Task: find which of 10 crystals of space group R3 has a band gap of 1.9 eV, within 0.1 eV. The band gap is calculated for one candidate at a time with PBEsol in SIESTA 5.4.2. Geometries were relaxed with r2SCAN in a preceding step. The mean atomic mass of each candidate is already known:

```
candidate   mean atomic mass (u)
ZrHf3Mo2N6                 75.22
ScMnFeBiO6                 46.07
Zn2GeSnO6                  41.81
YAlGaInO6                  39.64
BaScNbPbO6                 57.84
TaWMoAs3                  114.25
Lu3GaO6                    69.06
TaWMoN3                    83.79
Li2TaBiO6                  49.98
TaWMoP3                    92.28
```

For crystals of space group R3, the band gap is mostly smaller where the mean atomic mass is higher, according to earlier results. The next candidate is chosen on this basis.

The search starts with ScMnFeBiO6, whose band gap comes out as 0.0 eV. This is too low, so the next candidate has a lower mean atomic mass: YAlGaInO6, with 39.64 u. It gives 2.8 eV. The last two results give a linear estimate of about 41.71 u for the mean atomic mass, so Zn2GeSnO6, at 41.81 u, is next. It gives 1.9 eV. This crystal is the match, found after three runs.